The question here is which of 10 crystals that contain antimony has a maximum zone-centre phonon frequency without LO shift of 344.3 cm⁻¹, within 10.0 cm⁻¹, with the maximum zone-centre phonon frequency without LO shift calculated for one candidate at a time at the PET-MAD-S 1.6 level in UPET 0.3.1.

For all candidates the mean atomic mass is available in advance, as the following table shows.

```
candidate   structure  mean atomic mass (u)
Y4GaSb           R-3m                    91
Al5SbAsP3         R3m                    42
AlIn2SbP2       P-3m1                    73
Al4SbAsP2          Cm                    46
CaBe2Sb2        P-3m1                    60
MgGe2SnSb4         Cm                    97
CaZnCdSb2        P3m1                    92
TaNbSb2O10         Pm                    48
GaIn5SbP5        Pmm2                    77
Al2InSb2As      I-4m2                    81
```

Earlier results for crystals that contain antimony point to a common trend: where the mean atomic mass is higher, the maximum zone-centre phonon frequency without LO shift is mostly lower. This relation guided the choice of candidates. The search starts with TaNbSb2O10, for which the calculation gives 983.6 cm⁻¹. The value lies above the target, which points to a candidate whose mean atomic mass is higher. For MgGe2SnSb4, with 97 u, the result is 222.8 cm⁻¹. Joining the last two results by a straight line suggests a mean atomic mass near 89 u. The nearest remaining candidate is Y4GaSb, with 91 u, for which the result is 172.8 cm⁻¹. Against expectation, Y4GaSb takes the search further from the target, showing that the mean atomic mass does not account for everything. Because the last value is too low, GaIn5SbP5 is chosen next for its lower mean atomic mass of 77 u, yielding 337.8 cm⁻¹. As this result meets the target within the tolerance, this crystal is the one being looked for, and the search was complete after four runs.